Calculations with LDA in CP2K 2026.2 determine the biaxial strain in the (001) plane that brings the minimum direct gap of SnSiO4 (Cmmm) to 2.67 eV within 0.01 eV. Only the settings -1.5, -1, -0.5 and 0 % are available for runs.

Starting at 0 %, the result is 2.41 eV.

Since the first run, at an extreme setting, fell short, the remaining candidates all lie on one side. -1 % gives 2.59 eV.

A straight line through the last two runs reaches the target at about -1.44 %. The nearest available setting, -1.5 %, gives 2.67 eV.

That matches 2.67 eV within tolerance, and the search stops here, after three runs.